## A crystal with a target minimum direct gap from a set of crystals of space group P3m1 that contain phosphorus

Target: a minimum direct gap of 0.96 eV, within 0.03 eV, among 13 crystals of space group P3m1 that contain phosphorus. Each candidate is calculated in turn with LDA in GPAW 26.7.0. Before the calculations, each structure was relaxed with r2SCAN. The mean atomic mass of each candidate is already known:

<table>
<tr><th>candidate</th><th>mean atomic mass (u)</th></tr>
<tr><td>AlBP2</td><td>24.9</td></tr>
<tr><td>Ga5InP6</td><td>54.1</td></tr>
<tr><td>AlGeP</td><td>43.5</td></tr>
<tr><td>Ga3InP4</td><td>56.0</td></tr>
<tr><td>AlGaInP3</td><td>50.7</td></tr>
<tr><td>AlGa2AsP2</td><td>50.5</td></tr>
<tr><td>Al6SbAs4P</td><td>51.2</td></tr>
<tr><td>AlIn3AsP3</td><td>67.4</td></tr>
<tr><td>AlB3P2N2</td><td>18.7</td></tr>
<tr><td>Al6As3P2N</td><td>38.6</td></tr>
<tr><td>GaIn5P6</td><td>69.1</td></tr>
<tr><td>GaIn2AsP2</td><td>72.7</td></tr>
<tr><td>AlGaSbP</td><td>62.4</td></tr>
</table>

The choice is guided by earlier results for crystals of space group P3m1 that contain phosphorus: where the mean atomic mass is higher, the minimum direct gap is mostly smaller.

First, Ga5InP6 is calculated: 0.79 eV. The result is too low. Next is AlGeP, whose mean atomic mass is lower (43.5 u), giving 0.98 eV. This lies within tolerance, so this crystal is the one sought.